Screening point defects in crystals that contain tantalum for a chosen change in volume per atom

Task: among 11 point defects in crystals that contain tantalum, find one whose change in volume per atom is 2.59 %, within 0.10 %. Candidates are computed one after another. We use PBE in SIESTA.

Each candidate's distance to the site's neighbours was calculated before. The values are listed here.

```
candidate,crystal structure,defect,mean distance to neighbours (Å)
TaNb,P4/nmm,25% Hf,2.999
TaNb2N3,R32,"B-doped, −1% biaxial strain in the (0001) plane, cell of 24 atoms",2.229
TaNbO5,Pm,"W-doped, cell of 28 atoms",1.960
Ta2O5,Cmmm,10% F,2.249
TaNb4N5,Amm2,25% Zr,2.304
LiScTaS4,P2/m,25% Cl,2.943
ZrTaCN,R3m,"14.3% Nb, +4.5% biaxial strain in the (0001) plane",2.320
Ti3TaSi4,Pmmm,16.7% Hf,2.886
Ta3Al5,Pmmm,"16.7% Zr, +1.2% biaxial strain in the (010) plane",2.902
TaN,WC type,"25% Hf, −2.4% biaxial strain in the (0001) plane",2.228
TaSiC2,P6_3mc,12.5% Sb,2.164
```

We limit the rule to point defects in crystals that contain tantalum. For these, earlier results show that a larger distance to the site's neighbours mostly means a larger change in volume per atom. The next candidate is chosen accordingly.

First candidate: TaSiC2 with 12.5% Sb, with a change in volume per atom of 1.14 %. The result lies below the target. So we move to a larger distance to the site's neighbours. ZrTaCN with 14.3% Nb, with 2.320 Å, gives 0.03 %. ZrTaCN with 14.3% Nb did not behave as expected. Its value moved away from the target. The distance to the site's neighbours alone does not decide the result. We continue. Since the value is too low, a candidate with a larger distance to the site's neighbours follows, namely Ti3TaSi4 with 16.7% Hf with 2.886 Å. The calculation gives 2.65 %. This crystal is the one we were looking for. The search ends.